Search among crystals of three elements for a target minimum direct gap

Aim: among 12 crystals of three elements, find one with a minimum direct gap of 0.9 eV (tolerance 0.1 eV). Each candidate is calculated in turn with HSE06, using VASP. From previous calculations, the formation energy of each candidate is as follows.

| candidate | structure | formation energy (eV/atom) |
|---|---|---|
| CdSiO3 | R-3 | -2.0967 |
| LiInSe2 | R-3m | -0.9265 |
| Ga3InAs4 | P-43m | -0.4289 |
| GaAgTe2 | I-42d | -0.4031 |
| Ba2Cu2O3 | C2/m | -1.7861 |
| ZnBeTe2 | Pmc2_1 | -0.5302 |
| CuInS2 | I-42d | -0.6250 |
| HfPb2Se4 | I4/mmm | -0.7550 |
| Sc2CdO4 | R3m | -2.8928 |
| Ba4PbO5 | I4/m | -2.2734 |
| CdSiN2 | Pna2_1 | -0.6503 |
| ScGaN2 | R-3m | -1.0871 |

Within crystals of three elements, earlier results suggest that a higher formation energy mostly means a smaller minimum direct gap. Candidates picked with that in mind.

Started with CdSiN2. Its minimum direct gap comes out at 3.4 eV.

Too high, so next a crystal with a higher formation energy: Ga3InAs4 (formation energy -0.4289 eV/atom), which gives 0.9 eV.

Match found: this is the crystal that was looked for. Search closed.